**Exercise: searching crystals of three elements for a wanted maximum zone-centre phonon frequency without LO shift**

We have 11 crystals of three elements. We look for one with a maximum zone-centre phonon frequency without LO shift of 285.8 cm⁻¹, within 20.0 cm⁻¹. Each candidate is calculated separately with PBEsol, using VASP 6.6.1.

Start with what is known. Earlier calculations give the following bulk moduli for the candidates.

```
candidate     structure  bulk modulus (GPa)
RbYO2              R-3m                87.4
HfTiSi4            F222               149.8
InCuAg2          P4/mmm               111.2
Ca3BiN            Pm-3m                58.5
HfTiAg             I4mm               125.1
NbTlO4             Cmmm               154.8
KInSn      half-Heusler                25.9
TaNiSi     half-Heusler               202.7
In4As3P           P-43m                58.3
TiAlC2             R-3m               227.1
HfMoSi             Ima2               196.2
```

To choose, we look at earlier results for crystals of three elements. There, a higher maximum zone-centre phonon frequency without LO shift mostly goes with a higher bulk modulus.

We start with RbYO2. The result is 466.9 cm⁻¹. This is too high. So we pick a crystal with a lower bulk modulus: KInSn, with 25.9 GPa. It gives 166.0 cm⁻¹. By a linear estimate, the target needs a bulk modulus of about 50.4 GPa. The nearest crystal left is In4As3P, with 58.3 GPa. Its value is 292.9 cm⁻¹. The search ends here, since this crystal is the one we looked for.